Target: a lattice parameter c of 6.903 Å for GeC (P6_3/mmc), within 0.020 Å. Setting: pressure. Method: rev-vdW-DF2 in Quantum ESPRESSO. Calculations are available only at 0, 0.5, 1, 1.5 and 2 GPa.

We start at 0 GPa. This gives 7.110 Å. The value so far is too high. Since pressure usually shortens the lattice parameters, the next run uses 1 GPa. It gives 6.908 Å. The target is reached within the tolerance. In total, two runs were made.